### Search over biaxial strain in the (11-20) plane for the density of Ge3TeSeS (P3m1)

For Ge3TeSeS (P3m1), the biaxial strain in the (11-20) plane giving a density of 5.45 g/cm³, within 0.01 g/cm³, was sought. The runs used PBE in GPAW. Runs were available for -2.25, -1.5, -0.75 and 0 %, and only for these.

The first run, at 0 %, gave 5.27 g/cm³. It is known that stretching a crystal usually lowers its density. With the value too low, −1.5 % was chosen next and gave 5.39 g/cm³.

A linear estimate from the last two runs put the target at about −2.25 %. The run was made at −2.25 %, the closest setting available, and gave 5.45 g/cm³. The result lay within the tolerance of the target, so no further runs were made.